A target net spin moment per atom among crystals of the CdI2 type

Out of 14 crystals of the CdI2 type, we want the one with a net spin moment per atom of 1.12 μB, within 0.07 μB. Candidates are calculated in turn with PBE, using GPAW 26.7.0. Earlier calculations give the volume per atom of each candidate. The table below lists them.

```
candidate  volume per atom (Å³)
Ni2Pt                    12.814
Co2Cu                    11.324
MnFe2                    11.296
FeCo2                    11.312
CoRu2                    12.960
Co2Pd                    12.628
Fe2Pt                    13.688
Co2Ag                    13.358
Co2Rh                    12.335
CoCu2                    11.655
Co2Ru                    12.050
Mg2Co                    17.124
VTe2                     27.499
CoGe2                    14.834
```

The choice follows a trend seen for crystals of the CdI2 type. Earlier results show that a larger volume per atom mostly comes with a smaller net spin moment per atom.

Starting with Co2Ru, we get 1.00 μB. Below the target, so a smaller volume per atom is next: MnFe2 with 11.296 Å³. Result: 1.71 μB. Too high. We move to a larger volume per atom and take CoCu2, with 11.655 Å³, which gives 0.51 μB. Too low. We move to a smaller volume per atom and take FeCo2, with 11.312 Å³, which gives 1.96 μB. Since that is too high, we choose Co2Cu, with a larger volume per atom of 11.324 Å³, and obtain 1.09 μB. That matches the target 1.12 μB within the tolerance, so this is the crystal we wanted.